Finding a wanted formation energy among crystals that contain sulfur

Which of 11 crystals that contain sulfur has a formation energy of -0.982 eV/atom, within 0.020 eV/atom? To answer this, the formation energy is computed with PBE+D3(BJ), using GPAW, for one candidate at a time. The table below lists the volume per atom of each candidate, taken from earlier calculations.

| candidate | structure | volume per atom (Å³) |
|---|---|---|
| ZrSn3Se7S | Cm | 24.98 |
| Sn3Se2S4 | P-1 | 23.50 |
| Mo4SeS7 | Cm | 17.56 |
| WSnS4 | P-6m2 | 19.47 |
| SnS2 | Fd-3m | 23.02 |
| TaW3Se4S4 | P-6m2 | 18.88 |
| NbW3S8 | Pmm2 | 17.60 |
| ZrVSe2S2 | P3m1 | 20.30 |
| V2AsPS6 | Cm | 19.34 |
| As4Te3S3 | P2/m | 23.30 |
| Nb2ReWS8 | P-6m2 | 17.79 |

In earlier results for crystals that contain sulfur, those with a larger volume per atom mostly had a higher formation energy. The search relies on this trend when choosing candidates.

The first candidate is V2AsPS6, whose formation energy comes out as -0.575 eV/atom.

This is too high, so the next candidate should have a smaller volume per atom: Mo4SeS7, with 17.56 Å³. It gives -0.976 eV/atom.

That result is within the tolerance, so this is the crystal that was sought.